The question here is which of 11 crystals of two elements has an effective electron mass of 0.17 mₑ, to within 0.03 mₑ. I calculated the effective electron mass of the candidates one after another with HSE06+D3, using VASP. Earlier calculations provide the band gap for each of the candidates. These values are collected in the table below.

| candidate | structure | band gap (eV) |
|---|---|---|
| GeS2 | P2_1/c | 3.703 |
| SiSe2 | CdI2 type | 1.128 |
| SnO | Cmce | 2.117 |
| SnS2 | P6_3mc | 2.354 |
| Bi2Te3 | R3m | 0.710 |
| MoSe2 | R3m | 1.472 |
| CO2 | Pbcn | 8.348 |
| SnSe2 | P6_3mc | 1.258 |
| MgCl2 | R-3m | 7.050 |
| SO2 | Aea2 | 4.542 |
| As2Se3 | C2/m | 1.039 |

Earlier results for crystals of two elements show that those with a larger band gap mostly have a larger effective electron mass. I used this trend to guide the choice of candidates.

My first calculation was for MgCl2, giving 0.38 mₑ. With the result too high, I selected SO2, which has a smaller band gap of 4.542 eV. It yielded 2.78 mₑ. For SO2 the value moved away from the target rather than toward it. The band gap therefore does not account for everything, but I kept using it as a guide. With the result too high, I selected Bi2Te3, which has a smaller band gap of 0.710 eV. It yielded 0.11 mₑ. Drawing a straight line through the two most recent points, I expect the target at a band gap of roughly 0.796 eV. I therefore calculated As2Se3, whose band gap of 1.039 eV is the closest left, and obtained 0.16 mₑ. The crystal thus meets the criterion, and the search was complete after four runs.